Search for the strain along [100] under uniaxial stress that gives LaLuO3 (C2/m) the wanted minimum direct gap

Calculations with vdW-DF2 (SIESTA) were used to establish which strain along [100] under uniaxial stress brings the minimum direct gap of LaLuO3 (C2/m) to 3.95 eV, with a tolerance of 0.01 eV. For every crystal, the structure entering these calculations had first been relaxed with r2SCAN. Runs are restricted to -1, 0, +1 and +2 %.

A value of 4.01 eV is obtained in the first run, at 0 %.
A second run at +1 % is needed, since the first value lies above the target and says nothing about the direction. It returns 3.98 eV.
Joining the last two runs by a straight line gives an estimate of about +2.0 %, and the closest setting that can be used, +2 %, gives 3.95 eV.
That is close enough to 3.95 eV, and the search concludes after three runs.